This search varies the biaxial strain in the (110) plane for Sn (diamond). The target volume per atom is 34.75 Å³, within 0.04 Å³. Each run is a calculation with GFN1-xTB in tblite. The available settings are -0.8, 0, +0.8 and +1.6 %. No other setting can be run.

At 0 %, the first run gives 34.42 Å³.

The value is too low. We know that stretching a crystal usually gives it more volume. So we move to +0.8 %. The result is 34.73 Å³. The target 34.75 Å³ is met within the tolerance. The search ends here.